Using PBE+D3(BJ) in GPAW 26.7.0, we search for the pressure at which the minimum direct gap of NbBr2Cl2 (Cm) equals 0.861 eV, give or take 0.007 eV. Since calculations could be done at 0, 1.5, 3 and 6 GPa only, the question must be answered among these values.

Starting at 0 GPa, we find 0.904 eV. Starting from the end of the range gave a value that was too high. That leaves settings on one side only. With 3 GPa the result is 0.824 eV. From a straight line through the two latest points, the target should lie at roughly 1.6 GPa. A run at 1.5 GPa, the nearest setting to this, yields 0.858 eV. Since this is within the tolerance of the target value, the search is complete after three runs.